**Finding the strain along [11-20] under uniaxial stress that gives ZrPtSe4 (P-3m1) a chosen mean nearest-neighbour distance**

For ZrPtSe4 (P-3m1), we search for the strain along [11-20] under uniaxial stress that brings the mean nearest-neighbour distance to 2.601 Å, accepting any result within 0.001 Å. All runs use PBE+D3(BJ) in VASP 6.6.1. Runs are available at -3, -2, -1 and 0 % and at no other settings.

Starting at -1 %, we get a result of 2.597 Å.

The value obtained so far is too low. Since stretching a crystal usually moves its atoms apart, the next run uses 0 %, which gives 2.602 Å. This is within the tolerance, so the search is complete.